Which thickness of a film with (110) faces gives FeNi (P4/mmm) a net spin moment per atom of 1.784 μB, within 0.004 μB? This is found by calculation, with r2SCAN in VASP. Before these calculations, each structure was relaxed using PBEsol. Runs are possible only at 3.5, 5.2, 7 and 8.7 Å.

First run at 3.5 Å: the result is 1.910 μB. The first run used the setting at one end of the range, and its value was too high. Only settings on one side remain, so 5.2 Å is next. It gives 1.811 μB. Closer, but not there yet. Going on to 8.7 Å gives 1.774 μB. The results at 5.2 Å and 8.7 Å bracket the target. At 7 Å, between them, the value is 1.783 μB. The result is within the tolerance. The search is complete after four runs.